Screening of crystals that contain tin for a set longitudinal speed of sound

Among 14 crystals that contain tin, a crystal with a longitudinal speed of sound of 4.922 km/s, within 0.100 km/s, is sought. Each longitudinal speed of sound comes from a SevenNet-0 calculation in SevenNet, done one candidate after another.

Earlier calculations give the volume per atom for each candidate, as listed below.

| candidate | structure | volume per atom (Å³) |
|---|---|---|
| VCr2Sn | Heusler | 14.102 |
| HfSiSn2O8 | Pmmm | 11.505 |
| BaSnSO2 | P4/mmm | 18.395 |
| Sn4Te3SeS4 | Cm | 28.386 |
| SnPb3S4 | Pm-3m | 26.522 |
| MgSn3 | Cmmm | 26.177 |
| NiAu2Pd3Sn2 | Pmm2 | 16.879 |
| ZrHfSnO6 | P3m1 | 11.312 |
| ZrNiSn | half-Heusler | 19.491 |
| Sr6SnPbO2 | Fm-3m | 28.151 |
| Si4Ge5Sn | Cm | 23.101 |
| V6SnSb | Pm-3 | 15.177 |
| Cu5Au5Sn2 | P2_1 | 16.438 |
| KSn2 | cubic Laves | 32.659 |

Earlier results for crystals that contain tin show that those with a larger volume per atom mostly have a lower longitudinal speed of sound, and this guides the choice.

1. The search begins with HfSiSn2O8, which gives 6.974 km/s.
2. Since the result is too high, Si4Ge5Sn is chosen for its larger volume per atom (23.101 Å³). It gives 4.760 km/s.
3. Too low. Next comes ZrNiSn, whose volume per atom is smaller at 19.491 Å³, and it gives 4.529 km/s.
4. Contrary to the rule of thumb, the value for ZrNiSn is further from the target, so more than volume per atom matters. The search proceeds. NiAu2Pd3Sn2 follows, as its volume per atom of 16.879 Å³ is smaller and the last result was too low. The result is 3.444 km/s.
5. With NiAu2Pd3Sn2, the result moved away from the target, against expectation from volume per atom. Other factors play a part, and the search goes on. Since the result is too low, VCr2Sn is chosen for its smaller volume per atom (14.102 Å³). It gives 4.890 km/s.

This is within the tolerance of the target, so this crystal is the one sought.